Among 14 crystals that contain phosphorus, we looked for a band gap of 1.229 eV, within 0.200 eV. The band gap was computed with RPBE in SIESTA for one candidate at a time. The structures used here had been relaxed with PBEsol. For each candidate, the table gives the known mean atomic mass.

```
candidate         mean atomic mass (u)
AlGa5P6 (Pm)                      46.8
AlIn5AsP5 (P3m1)                  69.2
Zn2PHO5 (P-1)                     27.0
ScPO4 (I4_1/amd)                  23.3
Ga5SbP4 (I-4)                     59.4
Al5GaP6 (P3m1)                    32.5
AgPS3 (C2/m)                      47.0
WP (wurtzite)                    107.4
AlGa6As4P3 (R3m)                  59.9
AlIn2AsP2 (P3m1)                  65.6
Zr4P4C (I4/mmm)                   55.6
TaWMoP3 (P-6m2)                   92.3
In5SbP4 (I-4)                     82.0
Ga6Sb3As2P (Pm)                   80.4
```

We guided the choice by a trend seen in earlier results for crystals that contain phosphorus. Those with a higher mean atomic mass mostly show a smaller band gap.

The first candidate is TaWMoP3. Its band gap is 0.000 eV. The result falls short of the target. AlIn5AsP5, with its lower mean atomic mass of 69.2 u, gives 0.766 eV. A straight line through the last two results puts the target at a mean atomic mass of about 55.2 u. Of the remaining candidates, Zr4P4C comes nearest (55.6 u). It gives 0.000 eV. For Zr4P4C, the value went the wrong way. The mean atomic mass alone does not decide the result. To raise the result, we chose Al5GaP6, whose mean atomic mass is lower (32.5 u). This gives 1.826 eV. The linear estimate for the mean atomic mass is 40.1 u. Among those left, AlGa5P6 is closest, at 46.8 u. Its value is 1.707 eV. The result exceeds the target. AgPS3, with its higher mean atomic mass of 47.0 u, gives 1.247 eV. This crystal meets the target of 1.229 eV, and the search ends.